Finding which of the 12 crystals of space group P2_1/m that contain selenium has a volume per atom of 21.07 Å³, within 0.30 Å³, meant calculating the candidates one after the other, which I did with PBEsol in GPAW.

The mean atomic mass, which did not need calculating, is given for each candidate in the table below.

| candidate | mean atomic mass (u) |
|---|---|
| AgBiSeS | 107.0 |
| Sn2SeS | 87.1 |
| HgGeSe | 117.4 |
| BaSeO3 | 52.9 |
| Rb2Li2SeS | 49.3 |
| AgAsSeS | 73.5 |
| Ga6Se7 | 74.7 |
| PbSeO3 | 66.8 |
| ZrTiSe4 | 75.8 |
| In6Se7 | 95.5 |
| Al6Se7 | 55.0 |
| CsLuSeS | 104.7 |

In earlier results for crystals of space group P2_1/m that contain selenium, the ones with a higher mean atomic mass mostly have a larger volume per atom too, so I picked candidates with that in mind. To begin with I took CsLuSeS, which gave 28.43 Å³. Since the result was above the target, I moved to Al6Se7, with a lower mean atomic mass of 55.0 u, and got 20.62 Å³. The value fell short, so I went on to PbSeO3, whose mean atomic mass of 66.8 u is higher. It came out at 15.63 Å³. PbSeO3 did not behave as the rule of thumb suggested and moved the result away from the target. Evidently the mean atomic mass is not the whole story, and I kept going. Being too low, the result pointed to a crystal with a higher mean atomic mass. That was Sn2SeS, at 87.1 u, with a result of 24.61 Å³. A linear estimate from the last two results gives a mean atomic mass of roughly 79.1 u, so I took ZrTiSe4, the nearest of those left at 75.8 u, and got 21.17 Å³. That matches 21.07 Å³, so this crystal is the one the search was after.